# Finding a target maximum zone-centre phonon frequency without LO shift among crystals that contain bromine

Which of 10 crystals that contain bromine has a maximum zone-centre phonon frequency without LO shift of 426 cm⁻¹, within 7 cm⁻¹? To find out, the maximum zone-centre phonon frequency without LO shift is calculated for one candidate at a time with PBE+D3(BJ) in the unnamed code. The mean atomic mass is already known for every candidate, and the table below lists it.

| candidate | structure | mean atomic mass (u) |
|---|---|---|
| CaHBr | P4/nmm | 40.33 |
| Ca2BrCl3 | P3m1 | 44.40 |
| Li3AgAuBr5 | Imm2 | 72.52 |
| Sc2PBrCl2 | P2/m | 45.28 |
| TaSbBr8 | P2/m | 94.19 |
| Cd2AsBr | R3m | 94.91 |
| TaPBr8 | P2/m | 85.12 |
| Au2BrF | I4_1md | 123.21 |
| TaBiBr8 | P2/m | 102.92 |
| TaAsBr8 | P2/m | 89.51 |

For crystals that contain bromine, earlier results suggest that the mean atomic mass and the maximum zone-centre phonon frequency without LO shift tend to move in opposite directions: a higher mean atomic mass mostly comes with a lower maximum zone-centre phonon frequency without LO shift. This guides the choice of candidates.

Our first calculation is for Li3AgAuBr5, and it returns a maximum zone-centre phonon frequency without LO shift of 277 cm⁻¹. Being below the target, the result points toward a lower mean atomic mass, so we calculate Sc2PBrCl2 (45.28 u) and find 429 cm⁻¹. Because this result meets the target of 426 cm⁻¹ within the tolerance, this crystal is the one the search was after.